The question addressed here is which of 12 silicon vacancies has a defect formation energy of 2.04 eV, within 0.20 eV. The defect formation energy is calculated with MACE-MPA-0 in MACE, one candidate at a time.

The table below gives, for each candidate, the outward shift of the neighbours from earlier calculations.

| candidate | crystal structure | defect | mean outward shift of neighbours (Å) |
|---|---|---|---|
| Si3Sn2 | R3m | Si vacancy (site 2 of 6), cell of 29 atoms | -0.380 |
| HfTi2WSi8 | Pm | Si vacancy (site 3 of 8), cell of 23 atoms | 0.003 |
| CeCo2Si2 | I4/mmm | Si vacancy, cell of 24 atoms | 0.025 |
| Si2Ge3 | R3m | Si vacancy (site 3 of 4), cell of 29 atoms | -0.525 |
| ZrTiSi4 | F222 | Si vacancy (next to 9 Si, 2 Ti and 3 Zr), cell of 35 atoms | -0.013 |
| Si4GePb | P3m1 | Si vacancy (site 2 of 4), cell of 23 atoms | -0.581 |
| MoSiC2 | P6_3mc | Si vacancy, cell of 31 atoms | 0.245 |
| Si4GeSnC4 | R3m | Si vacancy (site 3 of 4), cell of 29 atoms | -0.005 |
| Si5Ge2C | Pmm2 | Si vacancy (site 2 of 3), cell of 31 atoms | -0.317 |
| Ti2SiGe | P2/m | Si vacancy, cell of 23 atoms | -0.028 |
| Si3N4 | P31c | Si vacancy (site 1 of 2), cell of 27 atoms | 0.400 |
| Si9Ge5 | Cm | Si vacancy (site 6 of 9), cell of 27 atoms | -0.288 |

Within silicon vacancies, earlier results show a higher defect formation energy mostly accompanying a larger outward shift of the neighbours, which guides the selection. A first calculation for the Si vacancy in Si4GePb yields -0.26 eV. With the value too low, the Si vacancy in Si9Ge5 is chosen next for its larger outward shift of the neighbours of -0.288 Å. Its result is 2.17 eV. This crystal is therefore the one sought, and the search ends.